Which strain along [100] under uniaxial stress gives In2AsP (Cm) a uniaxial stress of 0.718 GPa? The tolerance is 0.100 GPa. Runs with PBE in VASP 6.6.1 settle this. Only the settings -2, -1, +1 and +2 % are available for runs.

The search starts at +2 %. The value there is 1.487 GPa. It is known that more stretching needs more tensile stress. The value reached so far is too high. The next run therefore uses +1 %. Its result is 0.739 GPa. The tolerance is met. The search is complete after two runs.